This search looks for the biaxial strain in the (100) plane that brings the minimum direct gap of SiO2 (Pccn) to 5.804 eV within 0.009 eV. All runs use RPBE in VASP. Before these calculations, all structures were relaxed with PBEsol. Runs are possible only at the following settings: -0.8, 0, +0.8 and +1.6 %.

The search begins at 0 %, which gives 5.856 eV. Next comes +1.6 %, because the value is too high and one run alone does not tell which way to go. This gives 5.723 eV. Following a linear estimate from the last two results, the target lies near +0.63 %, so the next run is at +0.8 %. It gives 5.798 eV. The search is complete after three runs, since the value meets the tolerance.